# How the minimum optical phonon frequency of Ti2MnOs (Heusler) responds to pressure

The aim is to find the pressure at which the minimum optical phonon frequency of Ti2MnOs (Heusler) reaches 118 cm⁻¹, within 1 cm⁻¹. Calculations with SevenNet-0 in SevenNet 0.13.0 answer this. Calculations could be carried out at 0, 1.5, 3, 4.5 and 6 GPa and at no other settings.

A first calculation at 0 GPa returns 103 cm⁻¹. Since the first setting lies at one end of the range, a result that is too low leaves only one side open. The search moves to 3 GPa. This run gives 112 cm⁻¹. A linear estimate from the last two points puts the target near 5.0 GPa. We run at 4.5 GPa, the closest setting available. The result is 116 cm⁻¹. The target has not yet been reached in this direction. We go on to 6 GPa. The result is 121 cm⁻¹. Between 4.5 GPa and 6 GPa there is no further setting to try. The target of 118 cm⁻¹ falls between their results, yet neither is close enough. Of the two, 4.5 GPa comes closest with 116 cm⁻¹. A straight line through both results crosses the target at roughly 5.1 GPa.

The table below lists all runs described above, in the order in which they were made.

```
pressure (GPa),min. optical phonon at Γ (cm⁻¹)
0,103
3,112
4.5,116
6,121
```